### Adjusting biaxial strain in the (010) plane to obtain a given in-plane stress for Nb2O5 (Pmm2)

I want to find the biaxial strain in the (010) plane at which Nb2O5 (Pmm2) has an in-plane stress of -2.7 GPa, within 0.5 GPa. For this, I run PBEsol calculations in VASP. My calculations are restricted to the settings -1, -0.5, +0.5 and +1 %, so I cannot evaluate any value in between.

My first calculation is at +0.5 %, with a result of 2.4 GPa.

So far the value is too high. It is known that more stretching needs more tensile stress. I therefore choose -0.5 % as the next setting and obtain -2.4 GPa.

With this the target is met, and I close the search after two runs.